The question is which of 10 crystals of space group R3m that contain sulfur reaches a formation energy of −1.03 eV/atom, within 0.04 eV/atom. Each candidate is calculated in turn, with r2SCAN in VASP. Each candidate's mean atomic mass is already available:

```
candidate   mean atomic mass (u)
Hg5Se2S3                     126
MgZnS2                        38
Zn4CdSe2S3                    63
Mg5Se2S3                      38
Sn4S7O                        60
Cd5Se2S3                      82
ScCdPS                        55
ZnPbTeS                      108
YInS2                         67
Zn5Se2S3                      58
```

Guide for the search: in earlier results for crystals of space group R3m that contain sulfur, the formation energy is mostly higher where the mean atomic mass is higher.

First candidate: Zn4CdSe2S3. Its formation energy comes out at −0.87 eV/atom. This is too high. The next choice is ScCdPS, whose mean atomic mass is lower, at 55 u. It gives −1.03 eV/atom. This crystal meets the target. The search is complete.